### Which of the crystals that contain gadolinium has the wanted volume per atom

PBE+U calculations in VASP are run one candidate at a time to find which of 10 crystals that contain gadolinium has a volume per atom of 11.9 Å³, within 0.1 Å³. Known values of mean atomic mass for all candidates are as follows.

```
candidate   structure  mean atomic mass (u)
GdNi9Sn2       P4/mbm                    77
GdMgCu5          Pnma                    71
Ca2GdTaO6      P2_1/c                    51
GdMnAgO4       P4/nmm                    55
Gd3Ni7BP     P6_3/mmc                    77
GdMnGe2O7        Cmme                    43
GdAuSi2          Immm                   103
GdMoO4F        P2_1/c                    48
Gd4Fe3B6         R-3m                    66
Gd2CuGe2O8         Cm                    50
```

Guiding the choice here is a trend from earlier results for crystals that contain gadolinium, in which a higher mean atomic mass mostly comes with a larger volume per atom.

Starting with GdMgCu5, the volume per atom comes out as 15.8 Å³.

Since the result is too high, GdMnGe2O7 is chosen for its lower mean atomic mass (43 u). It gives 11.9 Å³.

The search is complete, since this crystal's result is within the tolerance.